**Biaxial strain in the (100) plane as a control on the volume per atom of RbReO4 (I4_1/a)**

Using r2SCAN in the unnamed code, we look for the biaxial strain in the (100) plane that brings the volume per atom of RbReO4 (I4_1/a) to 19.099 Å³, allowing a tolerance of 0.030 Å³. Calculations are available only at the following settings: 0, +1, +2 and +3 %.

We begin at 0 %, where the calculation yields 18.777 Å³. The current value is too low, and the physics offers a clear guide here: stretching a crystal usually gives it more volume. Following this, the search turns to +1 %, where the value is 18.939 Å³. The last two runs, joined by a straight line, point to roughly +2.0 %. At +2 %, the closest setting available, the value is 19.110 Å³. That result is close enough to the target, so no further runs are needed. In total the search took three runs.